The target is a mean nearest-neighbour distance of 2.0693 Å ± 0.0400 Å. Among 10 crystals of three elements, candidates are calculated one by one using SevenNet-0 (SevenNet). The candidates and their known mean atomic mass:

| candidate | mean atomic mass (u) |
|---|---|
| NbAsO5 (P4/nmm) | 35 |
| Fe3Co2Ni (P-3m1) | 57 |
| Si2GeC (P6_3mc) | 35 |
| Lu2YN3 (Immm) | 80 |
| VIrO3 (R3c) | 58 |
| AgAuPt2 (Pmm2) | 174 |
| InAlN2 (P3m1) | 42 |
| NaSbSe2 (R-3m) | 76 |
| TiGeO4 (P-3m1) | 31 |
| AlPO4 (P2_1) | 20 |

Candidates are ordered using a trend found earlier for crystals of three elements, in which a higher mean atomic mass mostly goes with a larger mean nearest-neighbour distance. The search starts with TiGeO4: 1.7649 Å. The last value lies below the target. Moving to a higher mean atomic mass, Fe3Co2Ni (57 u) is calculated, and 2.4562 Å is obtained. A linear estimate in mean atomic mass gives about 42 u. The best match left is InAlN2 (42 u), with 1.9773 Å. The search ends without a match. Based on the results so far and the rule guiding the search, the sought crystal should have a mean atomic mass between 42 u and 57 u, but none of the untried candidates falls in this range. The closest result is that of InAlN2, with 1.9773 Å.